Which share of Se replaced by S gives Sc2GeSe4 (I-4m2) the wanted lattice parameter a

At which share of Se replaced by S does the lattice parameter a of Sc2GeSe4 (I-4m2) come to 5.264 Å, within 0.010 Å? This was answered with PBE calculations in CP2K 2026.2. Runs were possible only at 0, 25, 50, 75 and 100 %.

A first calculation at 25 % returned 5.442 Å. Since the result was too high and the direction was not yet known, a run at 75 % was added. It returned 5.343 Å.

The value approached the target without reaching it, so 100 % was tried next. It returned 5.261 Å. The result fell inside the tolerance, so no further runs were made. The search took three runs.